### Searching among crystals of space group P-43m that contain selenium for a given elastic constant C12

Here we search 11 crystals of space group P-43m that contain selenium for an elastic constant C12 of 44.6 GPa, allowing 2.0 GPa either way. Every calculation is a PBEsol run in Quantum ESPRESSO 7.5, made for one candidate before moving on.

We begin with the formation energy of each candidate, known from previous calculations and set out below.

| candidate | formation energy (eV/atom) |
|---|---|
| Mg3PbSe4 | -0.93 |
| Cs4SeS4 | -0.75 |
| Cu3PSe4 | -0.11 |
| Na3CaYSe4 | -1.23 |
| Na3CaBiSe4 | -0.81 |
| Rb4TiSe4 | -1.17 |
| NbCu3Se4 | -0.49 |
| Mg3HgSe4 | -0.95 |
| Zn4TeSe3 | -0.58 |
| Hg4TeSe3 | -0.17 |
| Cs4TiSe4 | -1.21 |

In earlier results for crystals of space group P-43m that contain selenium, those with a higher formation energy have mostly had a higher elastic constant C12, so we choose candidates with this in mind.

We begin with Rb4TiSe4, and its elastic constant C12 is found to be 7.7 GPa.

Since the value is too low, we choose NbCu3Se4, with a higher formation energy of -0.49 eV/atom, and obtain 17.9 GPa.

To bring the value up, we move to Cu3PSe4, whose formation energy of -0.11 eV/atom is higher. Its result is 65.0 GPa.

The straight line through the last pair of results reaches the target at a formation energy of about -0.27 eV/atom. We therefore take Hg4TeSe3, whose formation energy is -0.17 eV/atom, and find 44.0 GPa.

With this result we have found the crystal sought, and the search ends.